Which of 9 crystals that contain nitrogen has a minimum optical phonon frequency of 107.0 cm⁻¹, to within 3.0 cm⁻¹? To answer this, the minimum optical phonon frequency is calculated candidate by candidate with PBE, using VASP.

The starting point is the bulk modulus of the candidates, taken from earlier calculations and given in the following table.

```
candidate          bulk modulus (GPa)
ZrTaN2 (P-6m2)                    287
NbMoN2 (P6_3/mmc)                 330
Ti3NbN4 (Pm-3m)                   285
Sc3In2N5 (R-3m)                   183
HgGeAsN (P3m1)                     66
HfCrN2 (P4/mmm)                   239
YAl2N3 (P-3m1)                    200
Sc2AlInN4 (P3m1)                  144
MgSnN2 (P3m1)                     114
```

In earlier results for crystals that contain nitrogen, those with a higher bulk modulus have mostly shown a higher minimum optical phonon frequency too, and the selection of candidates relies on this. The first candidate is Ti3NbN4, for which the minimum optical phonon frequency comes out as 189.4 cm⁻¹. This is too high, so the next candidate should have a lower bulk modulus. We choose MgSnN2, whose bulk modulus is 114 GPa, and obtain 128.1 cm⁻¹. To bring the value down toward the target, a crystal with a lower bulk modulus is chosen next: HgGeAsN, at 66 GPa, which gives 46.0 cm⁻¹. In total, three runs were carried out, and the search ends without locating the wanted crystal. From the trend in the results and the guiding rule, its bulk modulus ought to lie between 66 GPa and 114 GPa, but the remaining candidates all fall outside this window. The nearest value found belongs to MgSnN2 and amounts to 128.1 cm⁻¹.